# Screening oxygen-doped crystals that contain nitrogen by change in volume per atom

The target is a change in volume per atom of 0.77 %, within 0.05 %, among 12 oxygen-doped crystals that contain nitrogen. Each candidate's change in volume per atom is calculated in turn with r2SCAN in VASP 6.6.1. The distance to the site's neighbours for each candidate, from earlier calculations:

```
candidate   crystal structure                     defect  mean distance to neighbours (Å)
YSc3InN5                  R3m  O-doped, cell of 30 atoms                            2.339
Ti4C3N                  Pm-3m  O-doped, cell of 32 atoms                            2.209
Zr6CN5                   P2/m  O-doped, cell of 24 atoms                            2.364
GaAl3N4                    Pm  O-doped, cell of 32 atoms                            1.980
Al3Ga2InN6                 Cm  O-doped, cell of 36 atoms                            2.053
Al5InN6                    Cm  O-doped, cell of 36 atoms                            2.025
Zr2Hf3N5                 R-3m  O-doped, cell of 30 atoms                            2.350
ZrHf3C2N2              I4/mmm  O-doped, cell of 32 atoms                            2.365
YScN2                  P4/mmm  O-doped, cell of 32 atoms                            2.408
Fe2N                    P-31m  O-doped, cell of 27 atoms                            2.075
GaInN2                    R3m  O-doped, cell of 28 atoms                            2.126
Si2GeN4                  Imma  O-doped, cell of 28 atoms                            2.018
```

For oxygen-doped crystals that contain nitrogen, earlier results show a smaller change in volume per atom mostly in those with a larger distance to the site's neighbours. The search follows this.

1. I started with O-doped GaInN2. Its change in volume per atom comes out as 0.70 %.
2. That is too low, so the next candidate has a smaller distance to the site's neighbours: O-doped Fe2N, at 2.075 Å. It gives 0.79 %.

This is the crystal I was looking for, so the search ends here.